The aim is to find the strain along [0001] under uniaxial stress at which LaI (NiAs type) has a transverse strain of -0.74 %, to within 0.08 %. Each run uses PBEsol in the unnamed plane-wave code. Calculations are available only at -2.4, -1.2, +1.2 and +2.4 %.

Run one is made at -1.2 % and gives 0.41 %.

It is established that a crystal that is stretched in one direction usually shrinks across it. With the value so far too high, the search continues at +2.4 %. The result is -0.78 %.

At +2.4 %, with -0.78 %, the target of -0.74 % is met after two runs.